## Bulk modulus across crystals of space group Imm2 that contain selenium

We look for a crystal among 10 crystals of space group Imm2 that contain selenium with a bulk modulus of 50 GPa. A deviation of up to 1 GPa is accepted. Each candidate is calculated separately with LAMMPS 22 Jul 2025 at the Stillinger-Weber level.

The volume per atom of every candidate is already known from earlier calculations. Here they are.

| candidate | volume per atom (Å³) |
|---|---|
| Zn3Hg2SeS4 | 22.4 |
| Zn2HgSe3 | 24.4 |
| Zn3Hg2Te4Se | 29.2 |
| Cd2Hg3Te3Se2 | 31.4 |
| Cd5Te4Se | 32.6 |
| CdHg2Se2S | 27.0 |
| ZnCd4Te3Se2 | 30.2 |
| Zn7SeS6 | 20.3 |
| Zn5Te4Se | 27.2 |
| Hg5Te4Se | 32.5 |

For crystals of space group Imm2 that contain selenium, earlier results link volume per atom and bulk modulus. As the volume per atom rises, the bulk modulus usually falls. The choice follows that link.

For Hg5Te4Se, the first candidate, we get 44 GPa. This is too low. So we pick a crystal with a smaller volume per atom: ZnCd4Te3Se2, at 30.2 Å³. It gives 48 GPa. A straight line through the last two results puts the target at a volume per atom of about 29.0 Å³. Of the remaining candidates, Zn3Hg2Te4Se comes nearest (29.2 Å³). It gives 50 GPa. This is the crystal the search was after. It took three runs to find it.